For GaP (zinc blende), runs with PBEsol in VASP search for the biaxial strain in the (110) plane that brings the in-plane stress to 3.551 GPa, within 0.400 GPa. Runs are possible only at -2, -1, +1 and +2 %.

With -2 % as the starting point, the value is -3.877 GPa. It is known that more stretching needs more tensile stress. With the current value too low, that points to -1 %, and the run there gives -1.909 GPa.

Following a straight line through the last two runs leads to about +1.8 %. At +2 %, nearest to that, the result is 3.530 GPa. Target reached: +2 % gives 3.530 GPa, close enough to 3.551 GPa, after three runs in all.

All runs described above are listed below in the order in which they were made.

<table>
<tr><th>strain (%)</th><th>in-plane stress (GPa)</th></tr>
<tr><td>-2</td><td>-3.877</td></tr>
<tr><td>-1</td><td>-1.909</td></tr>
<tr><td>2</td><td>3.530</td></tr>
</table>